I looked for a crystal among 11 crystals of space group P1 with a volume per atom of 36.8 Å³ within 1.0 Å³, calculating one candidate at a time with PBE in VASP 6.6.1. The mean atomic mass of each candidate is already known and is listed below.

| candidate | mean atomic mass (u) |
|---|---|
| PbS | 119.6 |
| Al4B3P | 21.4 |
| PbB4 | 50.1 |
| TiTaAlWC4 | 61.0 |
| Cu2H3 | 26.0 |
| Mg3Cd2S5 | 45.8 |
| Be4Cd4Te5O3 | 73.2 |
| Ga2O3 | 37.5 |
| Ta2SN4 | 64.3 |
| K4Cl3 | 37.5 |
| ZnH2I4 | 82.1 |

For crystals of space group P1, earlier results show a larger volume per atom mostly in those with a higher mean atomic mass. The search follows this.

The first candidate is Be4Cd4Te5O3, with a volume per atom of 28.2 Å³.

Too low. I moved to a higher mean atomic mass with ZnH2I4 (82.1 u), which gives 36.4 Å³.

This is the crystal in question. The search is finished after two runs.